Which of the 14 films with (010) faces has an ionisation energy of 5.0 eV, within 0.2 eV? To answer this, candidates were calculated one after another with HSEsol in VASP. All calculations were carried out on structures relaxed beforehand with r2SCAN.

Values of band gap for each candidate, taken from earlier calculations, are listed below.

```
candidate	crystal structure	film	band gap (eV)
Sc2HfGeO7(010)	Cm	8.8 Å	5.6
Pb5Se2S3(010)	Immm	12.2 Å	1.7
TiGeO4(010)	Cmmm	9.8 Å	2.3
Sc5GaN6(010)	C2/m	4.7 Å	0.4
Zn5TeSeS3(010)	Imm2	3.9 Å	2.8
GaIn2AsP2(010)	Cc	18.5 Å	1.6
ZrTiO4(010)	P2_1/m	5.8 Å	5.7
ZnHg2Te3(010)	Imm2	13.8 Å	1.2
HfSnO4(010)	Pnc2	9.8 Å	3.9
GaIn2Sb3(010)	Imm2	20.3 Å	0.7
MgV2O6(010)	C2/m	5.2 Å	4.1
Cu2GeS3(010)	Cc	16.7 Å	1.5
BaAg2SnS4(010)	I222	10.7 Å	2.2
Cd2Hg3Te3Se2(010)	Cm	9.2 Å	1.5
```

In previous work on films with (010) faces, crystals with a larger band gap were found for the most part to have a higher ionisation energy. This observation informed the order in which candidates were examined.

The initial candidate was Cu2GeS3(010), whose ionisation energy came out at 5.8 eV. To lower the value, a candidate with a smaller band gap was selected. Sc5GaN6(010), with 0.4 eV, gave 3.5 eV. A straight line through the last two results places the target at a band gap of about 1.1 eV. Of the remaining candidates, ZnHg2Te3(010) (1.2 eV) comes closest, and it gave 5.5 eV. Fitting a straight line to the last two results suggests a band gap of roughly 1.0 eV. GaIn2Sb3(010), at 0.7 eV, is the closest of the candidates left and gave 4.9 eV. This crystal thus satisfies the target of 5.0 eV and concludes the search.